**A target shear modulus among crystals of space group I-4m2 that contain arsenic**

This search asks which of 14 crystals of space group I-4m2 that contain arsenic reaches a shear modulus of 27.8 GPa, within 1.0 GPa. We use PBEsol in VASP 6.6.1 and calculate one candidate at a time. The following table gives, for each candidate, the mean nearest-neighbour distance found in earlier calculations.

| candidate | mean nearest-neighbour distance (Å) |
|---|---|
| AlIn2AsN2 | 2.15 |
| Ga2InSbAs2 | 2.54 |
| AlIn4As5 | 2.59 |
| B3SbAs2 | 2.11 |
| Ga5SbAs2P2 | 2.43 |
| AlIn2AsP2 | 2.48 |
| Al3Ga2As4P | 2.43 |
| In5Sb2As3 | 2.70 |
| Ga2BAsP2 | 2.22 |
| Ga3In2As4P | 2.49 |
| In2CuAsS2 | 2.43 |
| Ga3Sb2As | 2.57 |
| Al3SbAs2 | 2.51 |
| Ga3SbAs2 | 2.50 |

A useful guide here comes from earlier results for crystals of space group I-4m2 that contain arsenic. In these, a larger mean nearest-neighbour distance is mostly found together with a lower shear modulus, and we chose candidates accordingly.

1. We begin the search with Ga3Sb2As and obtain a shear modulus of 32.9 GPa.
2. Since we are above the target, we look for a larger mean nearest-neighbour distance. For AlIn4As5 it is 2.59 Å, and the result is 28.2 GPa.

This is the crystal we were looking for, so the search ends here after two runs.